**The thickness of a film with (100) faces required for a prescribed mean nearest-neighbour distance in MgZnO2 (Pmn2_1)**

This search targets a mean nearest-neighbour distance of 1.9077 Å (within 0.0010 Å) for MgZnO2 (Pmn2_1) by varying the thickness of a film with (100) faces. All runs use PBEsol in VASP. I could only run calculations at 4.9, 6.5, 8.2 and 9.8 Å, so the answer is restricted to these settings.

My first run, at 9.8 Å, gives 1.9282 Å. I began at an extreme of the setting range and obtained a value above the target. That left settings on one side only, and I continued with 6.5 Å, which yielded 1.9076 Å. This is close enough to 1.9077 Å to meet the tolerance, and I stopped there.